This part of the data set records a search for the biaxial strain in the (110) plane that brings the maximum zone-centre phonon frequency without LO shift of ZrHfTi2O8 (P-4m2) to 683.4 cm⁻¹, to within 0.5 cm⁻¹, using calculations with PBEsol in VASP. Calculations in this data set can be run only at -2.4, -1.6, -0.8 and 0 %, and no intermediate settings are available.

The initial run is made at 0 % and gives 679.9 cm⁻¹. The search began at one end of the settings, where the result turned out too low. Only one direction was left open after that, and the following run, at −1.6 %, gave 687.0 cm⁻¹. According to a linear estimate based on the last two runs, the target is reached at about −0.79 %. The nearest available setting is −0.8 %, where the result is 683.5 cm⁻¹. The result falls within the tolerance around the target 683.4 cm⁻¹, which ended the search after three runs.